Here we have 12 sheets that contain gallium, and we want the one whose minimum direct gap is 1.11 eV, give or take 0.06 eV. The minimum direct gap of each candidate gets calculated with PBE in VASP, one after the other. The table below lists the mean nearest-neighbour distance of each candidate, known from earlier calculations.

```
candidate    mean nearest-neighbour distance (Å)
Ga2SbPSe6                                   2.45
Ga4Se3S                                     2.44
GaSbTe2S                                    2.80
Ga2NCl                                      2.00
AlGaIn4Te6                                  2.72
GaGeBiSe4                                   2.63
AlGaIn4Se6                                  2.56
Ga2Tl2TeS3                                  2.48
GaBi3Te3Se3                                 2.83
AlGaIn4S6                                   2.42
GaBiTeSe2                                   2.79
GaN                                         1.85
```

We can lean on earlier results here. For sheets that contain gallium, a larger mean nearest-neighbour distance mostly comes with a smaller minimum direct gap.

The first candidate is Ga2Tl2TeS3, and it gives 0.27 eV. Below the target. Next is Ga2NCl, whose mean nearest-neighbour distance is smaller at 2.00 Å, giving 2.15 eV. The value is too high. A crystal with a larger mean nearest-neighbour distance is taken next, Ga4Se3S (2.44 Å), and gives 1.99 eV. The result exceeds the target, and the search turns to a larger mean nearest-neighbour distance. The choice is Ga2SbPSe6, at 2.45 Å, which yields 1.15 eV. Finally, Ga2SbPSe6 comes out at 1.15 eV, close enough to 1.11 eV, and we stop after four runs.